# Target defect formation energy: a search among zinc vacancies

Target: a defect formation energy of 5.0 eV, within 0.1 eV, among 13 zinc vacancies. Candidates are calculated sequentially with PBEsol in the unnamed plane-wave code. The outward shift of the neighbours of each candidate is known from earlier calculations and is listed below.

```
candidate	crystal structure	defect	mean outward shift of neighbours (Å)
Zn2InCuSe4	I-42m	Zn vacancy, cell of 31 atoms	-0.15
Zn5Cd2Se2S5	R3m	Zn vacancy (site 1 of 5), cell of 41 atoms	-0.02
ZnCuS2	P-4m2	Zn vacancy, cell of 31 atoms	-0.11
Mg2Zn3CdO6	R3	Zn vacancy, cell of 23 atoms	0.47
Zn2BeTeSe2	P3m1	Zn vacancy (next to 4 Se), cell of 23 atoms	-0.12
Zn2SiO4	I-42d	Zn vacancy, cell of 27 atoms	0.10
Zn3CdSn2O8	Pm	Zn vacancy (site 1 of 3), cell of 27 atoms	0.08
ZnHg3Se2S2	Pmm2	Zn vacancy, cell of 31 atoms	-0.09
ScZn3GaO6	R3m	Zn vacancy (site 3 of 3), cell of 32 atoms	0.27
MgZnO2	R-3m	Zn vacancy, cell of 51 atoms	0.13
MgZnTe2	R3m	Zn vacancy (site 1 of 2), cell of 31 atoms	-0.11
ScZnAlO4	R3m	Zn vacancy, cell of 27 atoms	0.15
NaScZn4As4	P2/m	Zn vacancy (7-fold site), cell of 29 atoms	-0.13
```

Among zinc vacancies, a larger outward shift of the neighbours has mostly gone with a higher defect formation energy in earlier results. The search uses this to decide which candidate to try.

1. The first candidate is the Zn vacancy in Zn2BeTeSe2, with a calculated defect formation energy of 2.8 eV.
2. As the value falls short of the target, a crystal with a larger outward shift of the neighbours is chosen next. This is the Zn vacancy in MgZnO2, at 0.13 Å, and the result is 5.0 eV.

The value is close enough to 5.0 eV, so this is the crystal required.